The aim of this part of the work was to locate the thickness of a film with (11-20) faces for which the surface energy of Al2InN3 (P3m1) equals 1.505 J/m² within a tolerance of 0.004 J/m². The calculations were carried out with PBE in Quantum ESPRESSO. Since runs are possible only at 4.9, 6.5, 8.1 and 9.8 Å, the answer is restricted to these values.

We began at 9.8 Å, where the calculation yields 1.467 J/m². The opening run used an extreme setting and fell short of the target. This left settings on only one side to test, so 6.5 Å was tried next and yielded 1.514 J/m². The target therefore lies between the results at 6.5 Å and 9.8 Å, so the next calculation was made at 8.1 Å, between the two. It gives 1.504 J/m². This value lies within the tolerance, so the search was complete after three runs.